The question is at which biaxial strain in the (0001) plane the band gap of Se (P3_121) reaches 0.402 eV, within 0.010 eV. I answered it with PBE+D3 calculations in Quantum ESPRESSO 7.5. You can't pick an arbitrary value here. Runs are possible only at -2.4, -1.6, -0.8 and 0 %.

The first run, at 0 %, gives 0.545 eV. Too high on the first try, and that try was already at one end of the range. So the remaining candidates all lie on one side, and the next run uses -0.8 %, giving 0.477 eV. The linear estimate through the last two runs is about -1.68 %. Running the nearest setting, -1.6 %, gives 0.407 eV. That meets the target within the tolerance, and the search ends here.